Using LAK in VASP 6.6.1, we look for the biaxial strain in the (001) plane at which the mean nearest-neighbour distance of SrCl2 (fluorite) comes to 3.083 Å, with a tolerance of 0.002 Å. Our runs are limited to the settings 0, +1, +2 and +3 %.

We begin with a run at +1 %, which gives 3.051 Å.

The current value is too low, and stretching a crystal usually moves its atoms apart. The next setting is therefore +3 %. It returns 3.082 Å.

This lies within the tolerance of the target, so the search ends after two runs.